### How a crystal with a target shear modulus is picked out from crystals that contain germanium

Here it is shown how one of 15 crystals that contain germanium can be found with a shear modulus within 4 GPa of 176 GPa. Each calculation is made with PBE in the unnamed plane-wave code and covers a single candidate.

Earlier calculations have provided the volume per atom of all candidates. They are collected in the following table.

| candidate | structure | volume per atom (Å³) |
|---|---|---|
| SrCaGe2O6 | P4/mmm | 11.1 |
| Si3GeO8 | P2/m | 8.5 |
| GeSnO4 | I4_1/a | 10.8 |
| NiPd2IrGe2 | P2_1/m | 14.9 |
| GeSn2N4 | I-42d | 13.9 |
| GeSn3C2 | I-4m2 | 20.3 |
| Si2Ge2PbC | P3m1 | 19.2 |
| Ge7Sn | P-43m | 25.4 |
| ZrTiSi2Ge2 | F222 | 16.4 |
| Ge11C | P3m1 | 21.9 |
| SiGe3Sn3C | R3m | 23.9 |
| TiTaSi2Ge2 | F222 | 15.3 |
| NbGeO4 | Cmmm | 10.9 |
| Ge3Sn3P8 | R-3m | 22.2 |
| Hf2GeO6 | C2 | 21.2 |

From earlier results it is known that, for crystals that contain germanium, the shear modulus is mostly lower when the volume per atom is larger. This rule, which is limited to crystals that contain germanium, is followed here.

The calculation is first made for TiTaSi2Ge2, giving 103 GPa.

The value is too low. The next candidate is therefore GeSnO4, whose volume per atom of 10.8 Å³ is smaller, and 42 GPa is found for it.

The result for GeSnO4 has moved away from the target, against the rule of thumb. So volume per atom is not all that counts, and the search is continued. A smaller volume per atom should bring the value up, so Si3GeO8 is chosen, with 8.5 Å³. Its result is 176 GPa.

The crystal that was sought has thus been found.